Looking for a crystal with a chosen band gap among crystals that contain sulfur

My aim was to find a crystal among 11 crystals that contain sulfur with a band gap of 3.974 eV, allowing a deviation of 0.100 eV. Each candidate was calculated separately with HSE06@PBE in GPAW 26.7.0. All structures were taken from an earlier relaxation with rev-vdW-DF2. Since the mean atomic mass was already available for all candidates, I collected it in this table.

| candidate | structure | mean atomic mass (u) |
|---|---|---|
| CdSnS2 | R3m | 73.8 |
| In2SeS | R3m | 85.2 |
| Ca2SO | P-4m2 | 32.1 |
| Ge2Sb2S5 | P-3m1 | 61.0 |
| ZrPtSe2S2 | Pm | 84.7 |
| MgPbS2 | R3m | 73.9 |
| Pb4TeSeS2 | Pm | 137.4 |
| WMoS4 | Pmma | 68.0 |
| Sn2SeS | Pmn2_1 | 87.1 |
| Sn2S3O12 | R-3 | 30.9 |
| ZnSnSeS | P-6m2 | 73.8 |

My choice was guided by a trend in earlier results for crystals that contain sulfur: those with a higher mean atomic mass mostly have a smaller band gap. The search started with MgPbS2, whose band gap turned out to be 1.887 eV. Because the result was too low, I looked for a lower mean atomic mass and chose Sn2S3O12 at 30.9 u. I got 4.186 eV. I drew a straight line through my last two results, which reaches the target at a mean atomic mass of roughly 34.9 u. I therefore chose Ca2SO, whose mean atomic mass is 32.1 u, and got 3.983 eV. This crystal is the one I was looking for, so the search ended there.